We looked for the share of Ga replaced by B that brings the volume per atom of GaN (zinc blende) to 9.982 Å³, with a tolerance of 0.300 Å³, using PBEsol in Quantum ESPRESSO. Our choice was restricted to the settings we could actually run, which were 0, 25, 50, 75 and 100 %.

We started at 75 % and got 7.134 Å³. The value is below the target, but from a single run we do not know in which direction to move. A second run at 25 % gives 9.773 Å³. We stopped here, since this result is within the tolerance. In total the search took two runs.